## The strain along [100] under uniaxial stress at which PdPtSi (Amm2) attains a specified mean nearest-neighbour distance

The aim is to find the strain along [100] under uniaxial stress at which PdPtSi (Amm2) attains a mean nearest-neighbour distance of 2.4625 Å (tolerance 0.0010 Å). Calculations with PET-OMat-S in UPET are used to answer this. Only the settings -1.5, 0, +1.5 and +3 % are accessible to the calculations.

The search begins at +1.5 %, which gives 2.4466 Å.
The value falls short of the target, and one run alone does not indicate the direction of change. A second run at +3 % yields 2.4367 Å.
On a linear estimate from the last two runs, about -0.9 % is required. The run at -1.5 %, closest to this, gives 2.4619 Å.
The value is sufficiently close to the target of 2.4625 Å, and the search is complete after three runs.